# Picking one of the crystals of space group Pmmm by its maximum atomic spin moment

We have 12 crystals of space group Pmmm. We want one with a maximum atomic spin moment of 3.10 μB, give or take 0.10 μB. Each candidate is calculated separately with PBEsol in FLEUR. The geometries were fixed in advance. They had been relaxed with LDA.

First, the known values. Earlier calculations give each candidate's density of states near the Fermi level, as listed here.

| candidate | DOS within 0.2 eV of the Fermi level (states/eV per atom) |
|---|---|
| Fe2Ni2Pd3Ir | 0.9 |
| Fe2CoNi2Pd3 | 0.6 |
| MnFe2Ni2Pd3 | 0.9 |
| CoNi4PdPt2 | 1.3 |
| Mn2FeAuO4 | 0.8 |
| Co4Ni3Cu | 1.1 |
| CoNi4Pt2Ru | 1.5 |
| FeNi2Pt | 1.0 |
| Fe2CoNi | 1.5 |
| Fe2Ni2Pd3Rh | 0.8 |
| TiMn2AuO4 | 0.2 |
| FeCoNi4Pt2 | 1.2 |

Here is a rule of thumb for crystals of space group Pmmm. When the density of states near the Fermi level is higher, the maximum atomic spin moment is mostly smaller. Earlier results support this, and we use it to choose.

1. The search begins with CoNi4PdPt2. Its maximum atomic spin moment is 1.84 μB.
2. Below target. We go to Mn2FeAuO4, with its lower density of states near the Fermi level of 0.8 states/eV per atom, and get 4.10 μB.
3. The last two results define a straight line. That line reaches the target near a density of states near the Fermi level of 1.0 states/eV per atom. So we take FeNi2Pt, at 1.0 states/eV per atom, and get 2.79 μB.
4. Too low. We move to Fe2Ni2Pd3Ir, whose density of states near the Fermi level is lower at 0.9 states/eV per atom. That gives 3.04 μB.

This meets 3.10 μB within the tolerance. So the search has found its crystal.